Determination of the biaxial strain in the (0001) plane at which Zn2CdHgS4 (P3m1) attains a specified minimum direct gap

Calculations with PBE in GPAW 26.7.0 are carried out at several values of the biaxial strain in the (0001) plane until the minimum direct gap of Zn2CdHgS4 (P3m1) lies within 0.005 eV of 0.606 eV. Only the settings -3, -2, -1 and 0 % may be used for the runs.

The initial run is made at 0 % and gives 0.712 eV.
At the extreme setting used first, the value was too high. This leaves only the settings on one side to be tried. The run at -2 % gives 0.655 eV.
Linear estimation from the last two runs suggests -3.7 %. Taking the nearest available setting, -3 %, one obtains 0.608 eV.
This falls within the tolerance of the target, so the search ends.